### Search over biaxial strain in the (100) plane for a target density of AlCu (C2/m)

The density of AlCu (C2/m) should reach 5.259 g/cm³ within 0.009 g/cm³. The biaxial strain in the (100) plane is varied to find the point. Method: PET-OMat-S, program: UPET. The available settings are 0, +0.8, +1.6 and +2.4 %. No others can be run.

First setting 0 %. The value comes out as 5.379 g/cm³. Stretching a crystal usually lowers its density. The value so far is too high. So +0.8 % is tried next. It gives 5.321 g/cm³. By a straight line through the last two results, the target lies near +1.66 %. +1.6 % is the closest setting available. It yields 5.263 g/cm³. The target was 5.259 g/cm³. This result is within the tolerance. No further runs are needed.

All runs are listed below in the order they were made.

| strain (%) | density (g/cm³) |
|---|---|
| 0 | 5.379 |
| 0.8 | 5.321 |
| 1.6 | 5.263 |